The aim was to find the biaxial strain in the (001) plane at which SiGe2Sn3 (Imm2) attained a volume per atom of 27.969 Å³ within 0.070 Å³. Calculations were performed with r2SCAN in VASP. Only the settings -2, -1, 0, +1 and +2 % were available for the calculations.

We started at 0 % and obtained 28.258 Å³. Because stretching a crystal usually gives it more volume and the last result was too high, the search proceeded to -2 %. This run gave 27.597 Å³.

A straight line through the last two runs reached the target at about -0.9 %. The nearest available setting, -1 %, gave 27.931 Å³. The result was accordingly accepted as matching the target of 27.969 Å³, and the search was stopped.

The runs described above were made in the order shown below.

```
strain (%)	volume per atom (Å³)
0	28.258
-2	27.597
-1	27.931
```